## Finding the share of Pb replaced by Cd that gives PbS (rock salt) the right bulk modulus

The aim here is to find the share of Pb replaced by Cd at which the bulk modulus of PbS (rock salt) reaches 66.9 GPa, within 1.0 GPa. Calculations with PBEsol in the unnamed code provide the answer. Because runs can only be performed at 0, 16.7, 50, 83.3 and 100 %, the question comes down to choosing among these settings.

A first calculation at 16.7 % yields 60.6 GPa. That is too low, but a single run does not reveal which way to go, so a second run follows at 50 %. It gives 67.2 GPa. That is within the tolerance, so the search ends there, after two runs.